## Selecting a crystal by density among crystals that contain molybdenum

Which of 10 crystals that contain molybdenum has a density of 7.246 g/cm³, within 0.300 g/cm³? The density is calculated with r2SCAN in VASP 6.6.1, one candidate at a time.

The mean atomic mass of each candidate is already known and is listed below.

| candidate | mean atomic mass (u) |
|---|---|
| PtRhMo6 (P4/mmm) | 109.2 |
| GaMo4P2C (P-3m1) | 65.9 |
| CuIrWMo (Pmm2) | 133.9 |
| AgPtW3Mo3 (Pmmm) | 142.8 |
| Zr2W3MoN6 (Cm) | 76.2 |
| Ta2Mo2CN3 (P3m1) | 76.0 |
| CaMoPb2O6 (Fm-3m) | 64.6 |
| TaW2Mo2 (C2/m) | 148.1 |
| WMoC2 (Pmm2) | 76.0 |
| TiMoN2 (P6_3/mmc) | 43.0 |

In earlier results for crystals that contain molybdenum, crystals with a higher mean atomic mass mostly show a higher density, and the candidates are chosen accordingly. Starting with AgPtW3Mo3, the density comes out as 15.114 g/cm³. Too high. Next comes CaMoPb2O6, whose mean atomic mass is lower at 64.6 u, and it gives 7.615 g/cm³. TiMoN2 follows, as its mean atomic mass of 43.0 u is lower and the last result was too high. The result is 7.239 g/cm³. With the target of 7.246 g/cm³ met within the tolerance, this crystal is the one that was looked for.